**Screening crystals that contain tin by transverse speed of sound**

This search asks which of 15 crystals that contain tin has a transverse speed of sound of 3.5 km/s to within 0.1 km/s. Candidates are calculated one by one with SevenNet-l3i5, using SevenNet. For each candidate the mean nearest-neighbour distance is already known from earlier calculations:

\begin{tabular}{lrr}
\hline
candidate & structure & mean nearest-neighbour distance (Å) \\
\hline
Si3Ge5Sn2 & I-4m2 & 2.478 \\
Ca2SnTeO6 & C2/m & 2.154 \\
Si4SnC5 & I-4 & 1.926 \\
Sn2SeO3 & R-3m & 2.216 \\
Ba3ZrSn2O9 & P4/mmm & 2.269 \\
Ca6SiSnO2 & Fm-3m & 2.591 \\
Sn6Se5S & P2/m & 2.991 \\
Ba3HfSn2O9 & P4/mmm & 2.266 \\
VSn3Se2S6 & C2 & 2.500 \\
In2NiPdSn4 & P-3m1 & 2.716 \\
FePdSn2 & P6/mmm & 2.730 \\
Si5GeSnC5 & P3m1 & 1.955 \\
ZrSnPb2O6 & Cm & 2.134 \\
Ni3AgSn2Sb & Cm & 2.566 \\
Mg2TiSn3O10 & Cm & 2.001 \\
\hline
\end{tabular}

In earlier results for crystals that contain tin, a larger mean nearest-neighbour distance usually came with a lower transverse speed of sound. The search makes use of this.

First we calculate Ni3AgSn2Sb and obtain 1.9 km/s. We need a higher value, so we choose ZrSnPb2O6 with its smaller mean nearest-neighbour distance of 2.134 Å. It gives 2.6 km/s. This is too low, so we go to a crystal with a smaller mean nearest-neighbour distance: Si4SnC5, whose mean nearest-neighbour distance is 1.926 Å. It gives 5.4 km/s. A straight line through the last two results puts the target at a mean nearest-neighbour distance of about 2.067 Å. Of the crystals left, Mg2TiSn3O10 comes nearest, at 2.001 Å, and gives 3.4 km/s. This crystal meets the target of 3.5 km/s, so the search stops after four runs.